We look for the crystal among 10 crystals that contain tin whose mean nearest-neighbour distance is 2.53 Å, within 0.03 Å, and calculate the mean nearest-neighbour distance of one candidate at a time with rVV10 in the unnamed code. The following table gives the known mean atomic mass of all candidates.

| candidate | structure | mean atomic mass (u) |
|---|---|---|
| GeSnTe2 | Pmn2_1 | 111.63 |
| SnF4 | C2/c | 38.94 |
| SnPb3O4 | I4mm | 100.54 |
| W3SnSe4S4 | P-6m2 | 92.86 |
| TaSnS4 | P-6m2 | 71.32 |
| Nb3SnS8 | P-3m1 | 54.49 |
| NbSnS4 | P-6m2 | 56.64 |
| SnPbO3 | P4mm | 74.78 |
| GeSnSb4Te8 | C2/m | 121.37 |
| ZnHgSn2Se4 | P4/nmm | 102.41 |

Among crystals that contain tin, a higher mean atomic mass mostly goes with a larger mean nearest-neighbour distance, as earlier results show. The search uses this to pick candidates.

We begin with W3SnSe4S4 and obtain 2.64 Å.

The value lies above the target, and TaSnS4, with a lower mean atomic mass of 71.32 u, comes next. The calculation yields 2.57 Å.

The linear estimate from the two latest results points to a mean atomic mass near 59.01 u. The closest remaining candidate is NbSnS4, at 56.64 u, which yields 2.58 Å.

Contrary to the rule of thumb, NbSnS4 takes the result further from the target. The mean atomic mass evidently does not decide everything, and we continue. To bring the result down, the next candidate is Nb3SnS8, whose mean atomic mass of 54.49 u is lower. It gives 2.52 Å.

This crystal is the one the search looks for, so the search ends.